This search aims to identify, among 16 crystals of space group I-4m2, one whose mean nearest-neighbour distance equals 2.3052 Å within 0.0400 Å. The mean nearest-neighbour distance of each candidate is computed individually with PBE in the unnamed code.

The table below gives the known mean atomic mass of every candidate.

| candidate | mean atomic mass (u) |
|---|---|
| GaIn4As2P3 | 77.2 |
| GaIn4Bi5 | 157.4 |
| GeBiSbS4 | 75.9 |
| GeSn2 | 103.3 |
| Tl5BiSb4 | 171.8 |
| FePdB2 | 46.0 |
| ZrZnAgC2 | 57.7 |
| KInF4 | 38.3 |
| Si2Ge | 42.9 |
| GePb2 | 162.3 |
| Zn3TeS2 | 64.6 |
| GaIn4Sb3As2 | 104.4 |
| GeBiSbTe4 | 130.5 |
| CaCoPdSb2 | 89.8 |
| FeCoB2 | 34.1 |
| GeBiSbSe4 | 102.8 |

Earlier results for crystals of space group I-4m2 show that those with a higher mean atomic mass mostly have a larger mean nearest-neighbour distance. This guides the choice of candidates.

For GeBiSbSe4, the first candidate, the result is 2.8641 Å. This is above the target, so a crystal with a lower mean atomic mass is taken next. The choice is FeCoB2, whose mean atomic mass is 34.1 u, and it gives 1.9556 Å. Joining the last two results by a straight line places the target near a mean atomic mass of 60.5 u. Among the candidates left, ZrZnAgC2 (57.7 u) is the closest, and its calculation yields 2.1297 Å. A linear estimate through the last two points indicates a mean atomic mass of about 81.5 u for the target. The remaining candidate nearest to this is GaIn4As2P3, at 77.2 u, which gives 2.5621 Å. The straight line defined by the two most recent results reaches the target at a mean atomic mass near 65.6 u. Accordingly, Zn3TeS2 is calculated next, its mean atomic mass of 64.6 u being the closest among those left. The result is 2.4318 Å. This concludes the search without a suitable crystal. The computed values, read together with the search rule, indicate that the wanted mean atomic mass lies between 57.7 u and 64.6 u. The list of untried candidates contains none in that range. The nearest result was 2.4318 Å, found for Zn3TeS2.